Searching crystals of four elements for a target formation energy

The target is a formation energy of -2.192 eV/atom, within 0.100 eV/atom. There are 14 crystals of four elements to choose from. Candidates are calculated one by one, using MACE-MPA-0 in MACE 0.3.16. Each candidate's mean nearest-neighbour distance comes from an earlier calculation. The table gathers these values.

| candidate | structure | mean nearest-neighbour distance (Å) |
|---|---|---|
| Zn2GaPN4 | I-4 | 1.8032 |
| Ti2ZnCuO6 | R3 | 1.9084 |
| CaTi2PbO6 | P4mm | 1.9829 |
| Sr3HfTiO7 | I4mm | 2.1489 |
| LiTi2SbO6 | R3 | 1.9255 |
| La2ScGaO6 | P4/mmm | 2.1281 |
| MnAu2GeS4 | I-42m | 2.3518 |
| GaInNi2Cu2 | P-6m2 | 2.4776 |
| Ga2Fe3Co3Rh2 | P4mm | 2.5102 |
| MnZnSeS | Cm | 2.4058 |
| Ga3InSb3P | Pm | 2.5588 |
| KLaSn2O6 | Fm-3m | 2.2156 |
| MgZn6SnO8 | Cm | 2.0104 |
| PdIr3SiGe3 | Pm | 2.4636 |

Earlier results for crystals of four elements show a trend. Those with a larger mean nearest-neighbour distance mostly have a higher formation energy. This guides the choice. The search begins with Ga3InSb3P. The formation energy is -0.156 eV/atom. The result is above the target. A crystal with a smaller mean nearest-neighbour distance is needed. Sr3HfTiO7 has a mean nearest-neighbour distance of 2.1489 Å, and it gives -3.318 eV/atom. Draw a straight line through the last two results. It reaches the target near a mean nearest-neighbour distance of 2.2949 Å. The closest remaining candidate is MnAu2GeS4, with 2.3518 Å. Its result is -0.212 eV/atom. The last two results define a straight line. That line meets the target at a mean nearest-neighbour distance near 2.2225 Å. So KLaSn2O6 is next, at 2.2156 Å. It yields -2.171 eV/atom. This is the crystal we were looking for.